Debye temperature across crystals that contain silver: finding a suitable candidate

Using SevenNet-l3i5+D3(BJ) in SevenNet, we calculate the Debye temperature of 12 crystals that contain silver one by one until we find a value within 9.0 K of 289.1 K. From earlier calculations, the mean nearest-neighbour distance of each candidate is already known:

| candidate | structure | mean nearest-neighbour distance (Å) |
|---|---|---|
| LaAgTeO | P3m1 | 2.439 |
| AgInTe2 | I-42d | 2.775 |
| CdAg2GeSe4 | I-42m | 2.490 |
| Zn2AlAgO4 | I-42m | 1.901 |
| LaAgSeO | P3m1 | 2.456 |
| GaAgTe2 | I-42d | 2.669 |
| K2AgAuO4 | P-1 | 2.173 |
| Ag2C2SN2O | Pm | 1.486 |
| Zn2AlAgS2O2 | Fmm2 | 2.045 |
| Cr2CuAgO4 | C2/m | 1.955 |
| LiNbAgSbO6 | R3 | 2.024 |
| AlGaAg2S4 | I-4 | 2.331 |

For crystals that contain silver, previous results indicate that the Debye temperature mostly falls as the mean nearest-neighbour distance rises: a larger mean nearest-neighbour distance tends to mean a lower Debye temperature. The choice of candidate follows this trend.

1. The first candidate is LaAgTeO, and its Debye temperature comes out at 144.2 K.
2. Too low. We move to a crystal with a smaller mean nearest-neighbour distance, namely LiNbAgSbO6 (2.024 Å), which gives 506.3 K.
3. According to a straight line through the two most recent results, the target corresponds to a mean nearest-neighbour distance of about 2.273 Å. The candidate closest to this value is AlGaAg2S4, with 2.331 Å, and it produces 220.8 K.
4. The last two results, joined by a straight line, indicate a mean nearest-neighbour distance of about 2.258 Å. The next candidate is therefore K2AgAuO4, whose mean nearest-neighbour distance of 2.173 Å is closest, and the calculation gives 272.6 K.
5. A straight line through the last two results suggests a mean nearest-neighbour distance near 2.123 Å. Zn2AlAgS2O2, at 2.045 Å, is the nearest remaining candidate and yields 287.8 K.

This crystal falls within the tolerance of the target, so the search ends with it.